Bulk modulus of AlN (rock salt) as a function of share of Al replaced by Ti

Target: a bulk modulus of 275 GPa (tolerance 2 GPa) for AlN (rock salt), adjusted through the share of Al replaced by Ti. Method: PBEsol, Quantum ESPRESSO. The computed settings are restricted to 0, 25, 50, 75 and 100 %.

A first run was made at 25 %. It gives 266 GPa.

Too low. With only one run, the direction is unknown, so 50 % was tried next. The result is 274 GPa.

The result agrees with the target of 275 GPa within the tolerance, so no further runs were made.